**The pressure at which ZrMoSiGe (Pmmm) attains a specified volume per atom**

The volume per atom of ZrMoSiGe (Pmmm) is to be brought to 16.2 Å³, within 0.1 Å³, by adjusting the pressure. All runs use rev-vdW-DF2 in CP2K. Results can be obtained at 0, 3, 6 and 12 GPa. Intermediate or additional settings are not available.

A first calculation is made at 0 GPa, with the result 16.8 Å³. At this stage the result is too high. It is known that pressure lowers the volume per atom. The search therefore moves to 6 GPa, where the value is 16.2 Å³. This lies within the tolerance, and the search ends here.